The minimum direct gap of Al2InN3 (Cmc2_1) as a function of biaxial strain in the (001) plane: locating a target value

The aim here is to find the biaxial strain in the (001) plane at which the minimum direct gap of Al2InN3 (Cmc2_1) comes to 2.767 eV, within 0.020 eV. Each step is an r2SCAN calculation run in VASP 6.6.1. Calculations are available only at -2, -1, 0, +1 and +2 %, so the answer has to be one of these settings.

The first run, at +1 %, gives 2.639 eV. We are below the target, but one result is not enough to fix the direction. A run at 0 % gives 2.780 eV. We have thus reached 2.767 eV within the tolerance, and the search finishes here. Interpolation between the calculated points puts the setting for exactly 2.767 eV at about +0.09 %.